# Finding a crystal with a given maximum gap near the Fermi level among point defects in crystals that contain arsenic

The aim is to find which of 14 point defects in crystals that contain arsenic has a maximum gap near the Fermi level of 1.7 eV, within 0.1 eV. The maximum gap near the Fermi level is calculated with r2SCAN in VASP, one candidate at a time.

The table below gives the distance to the site's neighbours of each candidate, taken from earlier calculations.

| candidate | crystal structure | defect | mean distance to neighbours (Å) |
|---|---|---|---|
| Al5Sb2As2P | Cm | Te-doped, cell of 30 atoms | 2.722 |
| Be2SiGeAs4 | I-4 | S-doped, cell of 32 atoms | 2.313 |
| CdSiAs2 | I-42d | In-doped, cell of 32 atoms | 2.672 |
| ZnAlAsSe | R3m | P-doped, cell of 28 atoms | 2.314 |
| MgGeAs2 | I-42d | Si-doped, cell of 32 atoms | 2.364 |
| ZnSnAs2 | I-42d | 6.25% S | 2.548 |
| Al5B2As5P2 | R3m | Pb-doped, cell of 42 atoms | 2.695 |
| LiAsF6 | R-3 | Sn-doped, cell of 32 atoms | 1.972 |
| Al3As2P | Imm2 | Ti-doped, cell of 30 atoms | 2.493 |
| AlGa4AsP4 | R3m | Pb-doped, cell of 30 atoms | 2.672 |
| Al2In3As3P2 | Cm | 16.7% S | 2.534 |
| AlInSbAs | P3m1 | Sn-doped, cell of 36 atoms | 2.796 |
| Al2GaAs3 | Imm2 | Be-doped, cell of 30 atoms | 2.291 |
| AlIn3As4 | P-43m | Te-doped, cell of 32 atoms | 2.858 |

In earlier results for point defects in crystals that contain arsenic, candidates with a larger distance to the site's neighbours have mostly had a smaller maximum gap near the Fermi level. This is used here to narrow the choice.

1. The first calculation, for Ti-doped Al3As2P, yields a maximum gap near the Fermi level of 0.9 eV.
2. Since the last result is too low, Si-doped MgGeAs2 is chosen next for its smaller distance to the site's neighbours of 2.364 Å. The calculation gives 1.3 eV.
3. A straight line through the last two results puts the target at a distance to the site's neighbours of about 2.235 Å. Of the crystals left, Be-doped Al2GaAs3 comes nearest (2.291 Å), and it gives 1.7 eV.

This is the crystal the search was looking for, so no further candidates need to be checked.